### Which thickness of a film with (11-20) faces gives Re3N (P-6m2) the wanted mean nearest-neighbour distance

This search sought the thickness of a film with (11-20) faces giving Re3N (P-6m2) a mean nearest-neighbour distance of 2.203 Å, within 0.002 Å. All runs used PET-OMAD-S with UPET. Runs were possible only at 4.2, 5.6, 7 and 8.4 Å.

Run 1 was made at 4.2 Å and gave 2.132 Å.
An initial value below the target, obtained at the limit of the range, left settings on only one side to try. Next was 5.6 Å: 2.189 Å.
The last step went the right way but not far enough, so the next run was at 7 Å. It gave 2.203 Å.
As this lay within the tolerance, the search stopped here, having used three runs.

For reference, each run is listed below in order of execution.

| thickness (Å) | mean nearest-neighbour distance (Å) |
|---|---|
| 4.2 | 2.132 |
| 5.6 | 2.189 |
| 7 | 2.203 |